For Ta2VN3 (P-6), the task is to find the biaxial strain in the (0001) plane at which the mean nearest-neighbour distance equals 2.0042 Å to within 0.0010 Å. The runs below are LDA calculations done in GPAW. The runs can only be made at the following settings: -2.25, -1.5, -0.75 and 0 %.

As a starting point, we take 0 %. The result is 2.0279 Å. We know that stretching a crystal usually moves its atoms apart. With the current value too high, this points to -1.5 % as the next setting, which gives 2.0119 Å. A straight line through the last two runs reaches the target at about -2.22 %. The nearest available setting is -2.25 %, which gives 2.0043 Å. This is within the tolerance, so the search ends after three runs.